The aim of this part was to find the strain along [001] under uniaxial stress at which the minimum direct gap of Si11GeN16 (P1) reached 4.97 eV, within 0.02 eV. To answer this, calculations were run with r2SCAN in GPAW 26.7.0. The only settings at which runs could be carried out were -2, -1, 0, +1 and +2 %.

The first run, at 0 %, gave 5.07 eV. The value was above the target. Since one run could not show the direction, a second run was made at -1 %, which gave 5.13 eV. A linear estimate from the last two runs put the target at about +1.7 %. The closest setting available was +2 %, and the run there gave 4.92 eV. From a straight line through the two most recent runs, the target lay at about +1.3 %. The next run was made at +1 %, the nearest available setting, and gave 5.00 eV. In the end no available setting worked. The target, 4.97 eV, was between the values from +1 % and +2 %, and both missed the tolerance. The best of these was +1 % at 5.00 eV. A linear fit between the two results suggested about +1.4 %.